This section determines the share of Ga replaced by Al at which Ga4InSb5 (Cm) has a volume per atom of 29.23 Å³, within 0.02 Å³, using LDA in CP2K 2026.2. At present, runs can be set up at 0, 25, 62.5, 75 and 100 % only.

With the first setting, 75 %, the value is 29.28 Å³.

The result exceeds the target. To find which way to move, a second run is made at 62.5 %, with 29.22 Å³.

This lies within the tolerance, and the search ends here.

Between the runs, interpolation gives about 64.6 % for exactly 29.23 Å³.